How the strain along [11-20] under uniaxial stress controls the transverse strain of TaWSe2S2 (P3m1)

The question here is at which strain along [11-20] under uniaxial stress the transverse strain of TaWSe2S2 (P3m1) reaches 0.28 %, within 0.03 %, and we answer it with PBE+D3(BJ) calculations in VASP 6.6.1. What we have to work with is a fixed set of settings, namely -1.5, -0.75, +0.75 and +1.5 %.

The first run is at +0.75 %, and it comes out at -0.13 %.

What we have so far is too low. Physics helps here: a crystal that is stretched in one direction usually shrinks across it. Following that, the next setting is -1.5 %, and it gives 0.26 %. So we have hit the target of 0.28 % within the tolerance, and it took two runs in total.